Which pressure brings the lattice parameter a of NbWMo (P3m1) to 4.493 Å, give or take 0.002 Å? The calculations below, done with r2SCAN in VASP 6.6.1, settle it. Keep in mind that calculations could only be done for 0, 2, 4 and 6 GPa.

At 2 GPa, the first calculation comes out at 4.514 Å. So far the result is too high, and pressure usually shortens the lattice parameters. That points to 4 GPa, and running it gave 4.503 Å.

The last two results, joined by a straight line, hit the target at roughly 5.8 GPa. So next is 6 GPa, giving 4.492 Å. That matches 4.493 Å within tolerance, so the search is done.